Among 11 crystals that contain nitrogen, we look for one with a minimum direct gap of 3.140 eV, to within 0.100 eV. Each candidate is calculated in turn with HSE06, using the unnamed code. The structures used here were not relaxed with the same method. They had been relaxed earlier with rVV10. We already know the mean atomic mass of all candidates, as follows.

```
candidate  structure  mean atomic mass (u)
ScB3N4          Amm2                 16.68
ScB2N3          Amm2                 18.10
B2PN            Imm2                 16.65
BSbN2           C2/m                 40.15
ScGaBN3         Amm2                 27.92
AlB2N3          Amm2                 15.10
GaInBN3         Amm2                 39.56
BN             P-6m2                 12.41
AlB3N4          Amm2                 14.43
AlGaBN3        P-3m1                 24.92
InBN2           C2/m                 38.41
```

Among crystals that contain nitrogen, a higher mean atomic mass has mostly gone with a smaller minimum direct gap in earlier results. We use this to decide which candidate to try. We start with B2PN, which gives 0.435 eV. Too low. The next candidate, BN, has a lower mean atomic mass of 12.41 u and gives 5.800 eV. If we draw a straight line through the last two results, the target falls at a mean atomic mass of roughly 14.51 u. The closest candidate left is AlB3N4, at 14.43 u, which yields 4.229 eV. The straight line through the two most recent results meets the target at a mean atomic mass near 15.83 u. So AlB2N3 is next, at 15.10 u, and it gives 3.837 eV. Let us take stock. The results so far, read together with the guiding rule, place the wanted mean atomic mass between 15.10 u and 16.65 u, with 3.140 eV as the aim. No candidate we have not yet tried falls inside that window, so the search stops here. The nearest we came was 3.837 eV, for AlB2N3.